Searching crystals of space group Cm that contain oxygen for a chosen band gap

Out of 11 crystals of space group Cm that contain oxygen, which one comes to a band gap of 2.524 eV, within 0.100 eV? We check the candidates one after another with PBEsol in the unnamed code. The table below collects the formation energy of each candidate, taken from earlier calculations.

<table>
<tr><th>candidate</th><th>formation energy (eV/atom)</th></tr>
<tr><td>Na5In3O4</td><td>-0.913</td></tr>
<tr><td>YScTa2O8</td><td>-3.193</td></tr>
<tr><td>CaZn3O4</td><td>-1.776</td></tr>
<tr><td>CdCu5O6</td><td>-0.533</td></tr>
<tr><td>Al3GaO6</td><td>-2.764</td></tr>
<tr><td>LaScTa2O8</td><td>-3.199</td></tr>
<tr><td>In4Te5O</td><td>-0.373</td></tr>
<tr><td>ZrTi2Pb3O9</td><td>-2.427</td></tr>
<tr><td>HfGe5N4O6</td><td>-1.144</td></tr>
<tr><td>VW3O8</td><td>-1.959</td></tr>
<tr><td>NbGa2SbO8</td><td>-1.965</td></tr>
</table>

Earlier results for crystals of space group Cm that contain oxygen offer a useful guide: those with a higher formation energy mostly have a smaller band gap.

Na5In3O4 goes first, and its band gap comes out at 0.000 eV. That falls short of the target, which points to a lower formation energy. The choice is Al3GaO6, with a formation energy of -2.764 eV/atom, and it comes out at 3.826 eV. The last two results, joined by a straight line, reach the target at a formation energy of about -2.134 eV/atom. Among the remaining crystals, NbGa2SbO8 is nearest with -1.965 eV/atom, giving 2.473 eV. This crystal fits the target of 2.524 eV, and the search ends here.